Among 10 point defects in crystals that contain selenium, one with a maximum gap near the Fermi level of 0.939 eV, within 0.030 eV, is sought. The maximum gap near the Fermi level is calculated for one candidate at a time at the PBEsol level with VASP. For each candidate, the distance to the site's neighbours obtained in earlier calculations is summarised in the table below.

```
candidate	crystal structure	defect	mean distance to neighbours (Å)
Cd2HgSeS2	P3m1	Bi-doped, cell of 24 atoms	2.74
Cd2SeS	P3m1	Cu-doped, cell of 36 atoms	2.37
Ag2SnPbSe4	I-4	Bi-doped, cell of 32 atoms	2.81
Zn2Cd2SeS3	Pm	8.33% Sb	2.63
Zn2CdSe3	P3m1	In-doped, cell of 24 atoms	2.66
Cs2SiSe4	C2/m	Al-doped, cell of 28 atoms	2.39
Zn2TeSe	P3m1	I-doped, cell of 36 atoms	2.81
Ga2HgSe4	I-4	Al-doped, cell of 35 atoms	2.42
Cd2TeSe	P-4m2	12.5% Sb	2.75
AlCuGeSe4	I-4	Zn-doped, cell of 35 atoms	2.44
```

For point defects in crystals that contain selenium, it is known from earlier results that the maximum gap near the Fermi level is mostly smaller where the distance to the site's neighbours is larger. This relation is applied when candidates are chosen.

I-doped Zn2TeSe is calculated first and gives 0.579 eV. A smaller distance to the site's neighbours is sought next because the value is too low, and In-doped Zn2CdSe3, with a distance to the site's neighbours of 2.66 Å, gives 0.610 eV. The result lies below the target, and the next candidate is therefore Zn-doped AlCuGeSe4, whose distance to the site's neighbours is smaller at 2.44 Å. A value of 0.940 eV is obtained. This crystal is therefore the one sought, and the search was ended after three runs.